**Which share of Si replaced by Ge gives TiCoSi (P-62m) the volume per atom we want?**

At which share of Si replaced by Ge does the volume per atom of TiCoSi (P-62m) reach 12.9 Å³, within 0.1 Å³? We answer this with MACE-MPA-0 calculations in MACE. Keep in mind that runs exist for 0, 33.3, 66.7 and 100 % only.

We start at 100 % and get 13.8 Å³. With 66.7 %, the next run gives 13.5 Å³. This is the only direction left, because the first run used the last setting at one end of the range and its value was too high. A linear estimate based on the last two runs points to about 0 %. We take the nearest available setting, 0 %, which gives 12.9 Å³. That is close enough to the target of 12.9 Å³, and we stop after three runs.